Finding the biaxial strain in the (001) plane at which AlInAg2Te4 (I-4) reaches a target band gap

Calculations with PBE in GPAW determine at which biaxial strain in the (001) plane the band gap of AlInAg2Te4 (I-4) reaches 0.535 eV within 0.004 eV. Runs exist for -1.6, -0.8, 0, +0.8 and +1.6 % and for no other setting.

The calculation at +1.6 % comes first and gives 0.492 eV. The value from the first run, made at an extreme setting, is below the target. The search therefore moves to the settings on one side, starting with +0.8 %, which gives 0.513 eV.

A straight line through the last two runs reaches the target at about -0.04 %. The nearest available setting, 0 %, gives 0.534 eV. The target of 0.535 eV is thus met within tolerance, after three runs.